For RbKIBr (P4/mmm), the thickness of a film with (110) faces is varied until the electron affinity reaches 2.177 eV, within 0.010 eV. Each value comes from LDA in CP2K 2026.2. Before these calculations, all structures had been relaxed with r2SCAN. Settings available for runs: 3.5, 6.9, 10.4 and 13.8 Å. Intermediate values are not covered.

A first run at 3.5 Å yields 1.919 eV. 10.4 Å is tried next and gives 2.103 eV. It was the only direction left, because the first run used an extreme setting and its value was too low. This moves toward the target without reaching it. Going on to 13.8 Å gives 2.170 eV. This meets the target of 2.177 eV within tolerance, and the search ends after three runs in total.

Below is the full list of runs described above, in chronological order.

```
thickness (Å)	electron affinity (eV)
3.5	1.919
10.4	2.103
13.8	2.170
```